### Finding the biaxial strain in the (0001) plane that gives Ge2Sb2Te5 (P-3m1) a chosen minimum direct gap

In this example we want to find the biaxial strain in the (0001) plane at which the minimum direct gap of Ge2Sb2Te5 (P-3m1) comes to 0.299 eV, within 0.005 eV. We answer this with calculations using PBE in GPAW. The geometry of each crystal was taken from a previous relaxation, which used rVV10 as its method. Only 0, +1, +2 and +3 % are available as settings for the runs, and any answer must be chosen from among them.

Our first calculation, at 0 %, yields 0.376 eV. Since the first run sat at the edge of the available settings and its value was too high, all remaining candidates lie on one side. Of these, +1 % comes next, and it gives 0.337 eV. Using a straight line through the last two points, we estimate that the target lies at about +2.0 %. The run at +2 %, the nearest available setting, yields 0.300 eV. This is close enough to 0.299 eV to count as a match, so no further runs are needed. In total we made three runs.